The task is to find the thickness of a hydrogen-capped film with (111) faces at which C (diamond) has a band gap of 7.26 eV, within 0.05 eV. Calculations with SCC-DFTB+LJ in DFTB+ 25.1 provide the answer. Only the settings 4.1, 6.2, 8.2 and 10.3 Å are available for runs.

A first calculation at 8.2 Å gives 7.44 eV.

The value is above the target. A single run gives no direction, so you try 10.3 Å next and get 7.28 eV.

With this result the search is complete.